### Biaxial strain in the (0001) plane as a control on the in-plane stress of GaMo2C (P6_3/mmc)

Which biaxial strain in the (0001) plane gives GaMo2C (P6_3/mmc) an in-plane stress of 5.080 GPa, within 0.400 GPa, is the question here, and calculations with PET-OMAD-S in UPET settle it. Runs are available at -2.4, -1.2, +1.2 and +2.4 % and at no other settings.

We begin at -1.2 % and obtain -1.802 GPa. The value so far is too low. Since more stretching needs more tensile stress, the search moves to +1.2 %, which gives 2.383 GPa.

The linear estimate from the last two runs points to about +2.7 %. We run the nearest available setting, +2.4 %, and obtain 4.953 GPa. This meets the target of 5.080 GPa within the tolerance, so no further runs are needed.